# Formation energy across crystals of space group I-42d: search for a target value

This search goes through 11 crystals of space group I-42d, calculating the formation energy of each in turn with r2SCAN in the unnamed code, until one reaches -0.701 eV/atom within 0.030 eV/atom.

Listed below: the known mean atomic mass of all candidates.

```
candidate,mean atomic mass (u)
InAuS2,94
Sc2GeTe,73
AlAuS2,72
SiPbAs2,96
GaAuS2,83
Cd2SeS,84
ScAgSe2,78
CdZnS2,60
LiGaS2,35
BeGeN2,27
LiAlSe2,48
```

Earlier results for crystals of space group I-42d show that those with a higher mean atomic mass mostly have a higher formation energy. This guides the choice. For SiPbAs2, the first candidate, the formation energy is -0.025 eV/atom. Too high. Turning to a lower mean atomic mass, the next candidate is CdZnS2 (60 u), which gives -0.905 eV/atom. Drawing a straight line through the last two points suggests a mean atomic mass of roughly 68 u, so AlAuS2 (72 u) is next. It gives -0.733 eV/atom. Linear estimate: a mean atomic mass near 74 u. The closest remaining candidate is Sc2GeTe at 73 u, which yields -0.691 eV/atom. This crystal is the one sought, matching -0.701 eV/atom. The search ends after four runs.